The aim is an in-plane stress of -5.43 GPa for Ti2AlC (P6_3/mmc), within 0.50 GPa, by changing the biaxial strain in the (0001) plane. Each setting was calculated with PBE, using Quantum ESPRESSO. One thing to be aware of is that the setting cannot be varied freely. Runs are possible at -1.5, -0.75, +0.75 and +1.5 % and at no other values.

The first run, at -0.75 %, gives -2.59 GPa. The current result is too high, and more stretching needs more tensile stress. Putting those two together, the next setting to try was -1.5 %. It gave -5.37 GPa. Since this is within the tolerance, the search is finished, with two runs in total.